The biaxial strain in the (010) plane is sought at which YTaO4 (P2_1) has a strain normal to the plane of 0.74 %, with a tolerance of 0.07 %. Calculations with PBE in VASP decide the question. Only the settings -1, -0.5, +0.5 and +1 % can be computed.

A first calculation at +0.5 % returns -0.36 %. The setting -0.5 % is chosen next, since the value so far is too low and a crystal that is stretched in a plane usually gets thinner across it. The calculation at -0.5 % gives 0.34 %. From the last two runs a linear estimate gives about -1.07 %, so the next run is at -1 %, the nearest setting to it. It returns 0.69 %. The tolerance is met, and no further runs are needed. The search took three runs.